This entry records a search among 15 crystals that contain tin for one with an elastic constant C44 of 119.7 GPa, within 5.0 GPa. Candidates are calculated one after another with PBEsol, using VASP.

Each candidate's volume per atom is already known from earlier work and is given in the table below.

```
candidate          structure  volume per atom (Å³)
Sr2NbSnO6             P4/mmm                  13.4
InAuPdSn                P3m1                  20.8
AuPdSn4               P4/mmm                  23.5
SnC              zinc blende                  15.9
YPdSn           half-Heusler                  23.4
CaSnO3      cubic perovskite                  13.0
NaSnSb                P6_3mc                  31.0
SnPb2Se3               P-3m1                  27.6
Tl2SnF6                Fm-3m                  17.9
Si4SnC5                  R3m                  11.4
CuAgPdSn               F-43m                  15.9
CuAgSn2                P-3m1                  20.3
Si11Sn                  P3m1                  21.0
Ge2SnTe2Se              P3m1                  26.3
NaSnP                 P6_3mc                  25.1
```

For crystals that contain tin, previous results suggest that the elastic constant C44 is mostly lower when the volume per atom is larger, and the candidates are chosen with this in mind. The first calculation, for NaSnSb, gives an elastic constant C44 of 13.6 GPa. The value is below the target. The next candidate has a smaller volume per atom: Sr2NbSnO6, at 13.4 Å³, which gives 65.5 GPa. This is too low, so a crystal with a smaller volume per atom is tried next: Si4SnC5, whose volume per atom is 11.4 Å³. It gives 121.4 GPa. That matches the target of 119.7 GPa, and the search stops after three runs.